I search for the strain along [0001] under uniaxial stress that brings the volume per atom of HfNbCN (R3m) to 11.505 Å³ ± 0.004 Å³, calculating with PBE in VASP. I can run calculations only at the following settings: -1.5, -1, -0.5 and 0 %.

Run one, at 0 %: 11.562 Å³. The value so far is too high. Since stretching a crystal usually gives it more volume, I moved to −0.5 %, which gives 11.534 Å³. Fitting a straight line to the last two runs, I expect the target near −1.02 %. The run at −1 %, the nearest option, gives 11.507 Å³. That is within the tolerance, so the search ends here.